**A survey of crystals that contain tantalum for a chosen formation energy**

The question here is which of 14 crystals that contain tantalum has a formation energy of -0.54 eV/atom, within 0.10 eV/atom, with the formation energy calculated for one candidate at a time at the PBEsol level in VASP.

Listed below is the known mean atomic mass of each candidate crystal.

```
candidate	structure	mean atomic mass (u)
Ta3NbO8	C2/m	63.65
TaRu3	Cu3Au type	121.04
TaNb2GeO8	Pmm2	47.28
Ta6AuPd	Pm-3	173.64
TaVGe	P4/nmm	101.51
TaAlO4	C2/c	45.32
TaNb4As5	C2/m	92.72
TaCu3As2I2	Imm2	96.90
Sr2TaBiO6	Amm2	66.12
Ta4AlTe4Se4	F-43m	121.31
TaMoCN	P-6m2	75.73
HfTa2O6	P-3m1	70.71
TaAlS4	Cmmm	56.03
Sr2TaInO6	I4/m	56.70
```

Among crystals that contain tantalum, earlier results indicate that a higher mean atomic mass mostly goes together with a higher formation energy, which served as a guide in selecting the next candidate. Beginning with TaNb4As5, one obtains a formation energy of -0.32 eV/atom. The value lies above the target, which points to a candidate whose mean atomic mass is lower. For TaMoCN, with 75.73 u, the result is -0.58 eV/atom. The crystal thus satisfies the requirement, and the search concluded after two runs.